### Using the pressure to reach a target density for MoTe2 (P6_3/mmc)

Using r2SCAN+rVV10 in VASP, we will search for the pressure at which the density of MoTe2 (P6_3/mmc) comes to 7.540 g/cm³, allowing a deviation of 0.010 g/cm³. You cannot pick any value you like here. Runs are possible at 0, 0.5, 1 and 1.5 GPa, and at no other settings.

At 1 GPa, the first run comes out at 7.739 g/cm³.

So far the value is too high. Since pressure raises the density, the next setting should lie on the side this points to, so we try 0.5 GPa. It gives 7.645 g/cm³.

Using a straight line through the two latest results, the estimate is about -0.06 GPa. The closest setting we can use is 0 GPa, and it yields 7.540 g/cm³.

That is within the tolerance of the target, so the search is finished.

For reference, here are all the runs from this walkthrough, listed in the order they were carried out.

\begin{tabular}{lr}
\hline
pressure (GPa) & density (g/cm³) \\
\hline
1 & 7.739 \\
0.5 & 7.645 \\
0 & 7.540 \\
\hline
\end{tabular}